### Searching crystals that contain potassium for a wanted mean nearest-neighbour distance

Using PBE in GPAW, candidates among 13 crystals that contain potassium are calculated one by one until one has a mean nearest-neighbour distance within 0.05 Å of 3.22 Å. Already available for every candidate is its mean atomic mass:

```
candidate            structure  mean atomic mass (u)
KMgF3         cubic perovskite                    24
RbK3Te4Se                 Ima2                    88
KPbBr3        cubic perovskite                    97
KSbP2O8                    R-3                    29
KLaMgWO6                 F-43m                    48
K2Na2SiGeAs4                C2                    52
K4AgAuBi2                 C2/m                   110
RbKCu2F6                 Fm-3m                    37
KGaBr3                     R3c                    70
KMgP                    P4/nmm                    31
K3P                   P6_3/mmc                    37
KZn4SbO3                 P-6m2                    52
CsKBa4As2Br4              Imm2                    99
```

Earlier results for crystals that contain potassium show that those with a higher mean atomic mass mostly have a larger mean nearest-neighbour distance. This guides the choice of the next candidate.

Candidate one, KSbP2O8, has a mean nearest-neighbour distance of 1.71 Å. The result lies below the target, so K4AgAuBi2, whose mean atomic mass is higher at 110 u, is tried. It gives 3.22 Å. The search therefore ends here, after two runs, with the crystal that reaches 3.22 Å.